**Dependence of the band gap of CsKPtBr3Cl3 (R3m) on thickness of a film with (11-20) faces**

For CsKPtBr3Cl3 (R3m), the thickness of a film with (11-20) faces is varied until the band gap is within 0.020 eV of 1.746 eV. All runs use PBEsol in SIESTA 5.4.2. Structure relaxation was carried out with PBE prior to the calculations reported here. Runs exist for 3.7, 7.5, 11.2 and 15 Å only. Other settings are not covered.

Run 1: 11.2 Å, result 1.500 eV. Below target, direction unknown. Next run at 3.7 Å: 1.833 eV. Target bracketed by 3.7 Å and 11.2 Å. Next run at 7.5 Å: 1.738 eV. This value meets the target within the tolerance, and the search is finished after three runs.